## Tuning the volume per atom of Si3Ge3N8 (Pm) through the share of Ge replaced by C

At which share of Ge replaced by C does the volume per atom of Si3Ge3N8 (Pm) reach 8.397 Å³, within 0.200 Å³? We answer this with a series of r2SCAN calculations in GPAW 26.7.0. Because the runs could be performed only at 0, 33.3, 66.7 and 100 %, the search for the wanted value is restricted to these settings.

At 66.7 %, the initial run gives 9.293 Å³. The result lies above the target, and with only one run the direction is unknown, so a second run follows at 0 %, giving 11.423 Å³. Drawing a straight line through the last two results places the target near 95 %. The run at 100 %, the nearest possible setting, gives 8.345 Å³. This meets the target of 8.397 Å³ within the tolerance, and the search stops.